**Net spin moment per atom of films that contain iron: search for a target value**

The aim is a crystal among 15 films that contain iron whose net spin moment per atom is 1.926 μB, within 0.060 μB. The net spin moment per atom is obtained with AM05 in SIESTA for one candidate after another. Structures used here come from an earlier relaxation with PBEsol. Earlier calculations give the density of states near the Fermi level for every candidate, as listed below.

```
candidate           crystal structure                     film  DOS within 0.2 eV of the Fermi level (states/eV per atom)
FeNi3(111)                          –   8 Å, Ni at the surface                                                      0.844
FeCo2Ni3(110)                    P4mm                    6.9 Å                                                      1.270
AlIn2Fe4(001)                       –  10 Å, In at the surface                                                      0.753
Fe3CoNiPd(010)                   Amm2                    7.3 Å                                                      1.046
Fe2O3(0001)                      R-3c                    6.6 Å                                                      0.801
Fe2Ni3Pt3(111)                      –   8 Å, Pt at the surface                                                      0.811
Fe3Ni2(100)                      C2/m                    5.7 Å                                                      1.117
FeCo3(001)                       C2/c                    6.1 Å                                                      1.015
LaFeGe3(100)                     I4mm                    6.5 Å                                                      0.821
Fe2Co3Ni3(111)                      –   8 Å, Co at the surface                                                      1.010
FePt(110)                      P4/mmm                    9.5 Å                                                      0.887
MnFeCo2Ni2Pt2(110)                  –   8 Å, Fe at the surface                                                      1.062
KFe2As2(101)                   I4/mmm                    3.6 Å                                                      0.639
FeP(100)                         Pnma                   10.2 Å                                                      0.783
Fe4Ni(100)                       C2/m                    5.7 Å                                                      1.093
```

The choice among films that contain iron is guided by earlier results. Within films that contain iron, a higher density of states near the Fermi level mostly comes with a larger net spin moment per atom.

A first calculation for Fe2Co3Ni3(111) yields 1.538 μB.

This is too low, so a crystal with a higher density of states near the Fermi level is next: Fe3Ni2(100), at 1.117 states/eV per atom. It gives 1.895 μB.

This crystal satisfies the target, and no further candidates are needed.